# Selection of a crystal by formation energy from crystals that contain phosphorus

Which of 11 crystals that contain phosphorus has a formation energy of −0.120 eV/atom within 0.030 eV/atom is determined by PBEsol calculations in VASP 6.6.1, one candidate at a time.

For all candidates, the mean atomic mass is known beforehand:

```
candidate  structure  mean atomic mass (u)
Na3PS4       P-42_1c                  28.5
In5AsP4          I-4                  77.3
Sr2PCl          R-3m                  60.4
ZnIrP2           R3m                  79.9
In4P3N         P-43m                  70.8
MgZnPI            Pm                  61.9
Al8AsP7         P3m1                  31.7
NaPTeSe          R3m                  65.1
BPS4             I-4                  28.3
Al4SbP2N        Pmm2                  38.2
GaInBiP         P3m1                 106.1
```

Earlier results for crystals that contain phosphorus show that those with a higher mean atomic mass mostly have a higher formation energy, which guides the choice.

The formation energy of MgZnPI, the first candidate, comes out as −0.485 eV/atom. Since the value falls short of the target, ZnIrP2 follows, with a higher mean atomic mass (79.9 u) and a result of −0.101 eV/atom. The result meets the target of −0.120 eV/atom within tolerance, and the search ends with this crystal after two runs.